We search 10 crystals that contain lead for a Debye temperature of 330 K, within 10 K, calculating one candidate at a time with MACE-MPA-0 in MACE 0.3.16. We already know the mean atomic mass of every candidate, so we list it here:

```
candidate          structure  mean atomic mass (u)
TiSnPb2O6             P4/mmm                 67.70
ZnPb3Se2S2                Cm                113.63
CdPb3Se4                C2/m                131.24
Y2InPb5               I4/mmm                166.08
HfPbO3      cubic perovskite                 86.74
BaPbSO2               P4/mmm                 81.72
GePbO4                  Cmmm                 57.30
TaPbO3      cubic perovskite                 87.23
CaPb3             Cu3Au type                165.42
Mn2AlGaPb2              P4mm                103.50
```

We lean on a trend from earlier results. In crystals that contain lead, the ones with a higher mean atomic mass mostly show a lower Debye temperature, and that tells us where to look.

Our first calculation, for CdPb3Se4, gives a Debye temperature of 168 K.

Too low. We move to a lower mean atomic mass and take HfPbO3, whose mean atomic mass is 86.74 u. It gives 401 K.

If we draw a straight line through the last two points, the target sits near a mean atomic mass of 100.30 u. The closest remaining candidate is Mn2AlGaPb2, at 103.50 u, and it gives 190 K.

A straight line through the last two results puts the target at a mean atomic mass of about 92.38 u. Of the crystals left, TaPbO3 comes nearest, at 87.23 u, and gives 336 K.

That is the one we want, so we stop the search after four runs.